## Tuning the lattice parameter a of GaTe (single layer) by varying the share of Ga replaced by In

This search looked for the share of Ga replaced by In that gave GaTe (single layer) a lattice parameter a of 4.30 Å, within 0.01 Å. The lattice parameter a was calculated with PET-OMat-S+D3(BJ), using UPET. Calculations could be done only for the settings 0, 33.3, 50, 83.3 and 100 %, and no values between or beyond these were available.

A first run was made at 50 %. It gave 4.21 Å. The value was below the target. Since one run could not show the direction, a second run was made at 33.3 %, which gave 4.17 Å. A straight line through the last two runs reached the target at about 88 %. The nearest available setting was 83.3 %, which gave 4.29 Å. This met the target: at 83.3 %, the value was 4.29 Å, after three runs in total.